## Screening crystals that contain tungsten for a wanted value of the minimum direct gap

The minimum direct gap is to be calculated with PBE in GPAW, one crystal at a time, until one of 11 crystals that contain tungsten is found with a value of 1.6 eV, within 0.1 eV. All calculations start from structures that were relaxed earlier with PBE+D3(BJ). The table gives the known mean atomic mass of all candidates.

```
candidate	mean atomic mass (u)
WMoSe4 (P-6m2)	99
WTeSe (P-3m1)	130
W4Te3Se5 (P3m1)	126
WMoTeSe3 (P3m1)	107
W3MoS8 (Pmm2)	75
W4Se7S (Cm)	110
WMoS4 (C2/m)	68
W2SeS3 (Pm)	90
WMoTeSe3 (P2/m)	107
W4Se5S3 (P3m1)	102
W2Se3S (P2/m)	106
```

The choice of candidates is guided by a trend seen in earlier results for crystals that contain tungsten: where the mean atomic mass is higher, the minimum direct gap is mostly smaller.

Candidate 1 is WTeSe, giving 1.4 eV.

Since the value is too low, the next crystal should have a lower mean atomic mass. The choice is W4Se7S, at 110 u, and it yields 1.2 eV.

The result for W4Se7S moved away from the target, against the rule of thumb, so the mean atomic mass is not all that counts. The search continues. Because the last result falls short of the target, W3MoS8 is taken next for its lower mean atomic mass of 75 u. Its result is 1.4 eV.

The result lies below the target, which points to a lower mean atomic mass. The next candidate is WMoS4, with 68 u, and it gives 1.6 eV.

That is within the tolerance, so this is the crystal the search was meant to find.